Screening of crystals that contain selenium for a target minimum direct gap

It is to be found which of 11 crystals that contain selenium reaches a minimum direct gap of 0.760 eV to within 0.060 eV. For this, r2SCAN+rVV10 calculations in VASP are run on one candidate at a time. The crystal structures had been relaxed with PBE before these calculations were made.

For all candidates, the mean atomic mass is known in advance. The values are given in the following table.

| candidate | mean atomic mass (u) |
|---|---|
| Mg3TeSeS (P3m1) | 51.92 |
| Zn4SeS3 (Cm) | 54.58 |
| Pb2SeS (R-3m) | 131.36 |
| Pb4Te2SeS (P2/m) | 149.38 |
| Bi2SeO2 (I4/mmm) | 105.79 |
| LiInSe2 (Pna2_1) | 69.93 |
| Cd2Pb2Se3S (Pm) | 113.52 |
| SnSeS (Imma) | 76.58 |
| Pb6Se5S (C2/m) | 139.18 |
| SrCu2SnSe4 (Ama2) | 81.16 |
| Zn4TeSe2S (P3m1) | 72.39 |

The selection is guided by a trend seen in earlier results for crystals that contain selenium: where the mean atomic mass is higher, the minimum direct gap is mostly smaller.

A first calculation was made for Mg3TeSeS, giving 1.926 eV. The last result lies above the target, which points to a crystal with a higher mean atomic mass. Cd2Pb2Se3S, at 113.52 u, produces 0.877 eV. A linear estimate from the last two results places the target near a mean atomic mass of 120.39 u. The closest remaining candidate is Pb2SeS, at 131.36 u, for which 0.707 eV was obtained. With 0.707 eV, Pb2SeS meets the target. In total, three runs were made.